I looked for the thickness of a film with (10-10) faces that gives InAs (wurtzite) a band gap of 1.7 eV, allowing 0.1 eV either way. The calculations use r2SCAN in GPAW. The available runs cover 3.7, 7.4, 11.2 and 14.9 Å and nothing in between.

At 7.4 Å the result is 1.1 eV. That is too low, and one run does not tell me which way to go, so I try 3.7 Å next. It gives 1.7 eV. That is within the tolerance, so I ended the search here after two runs.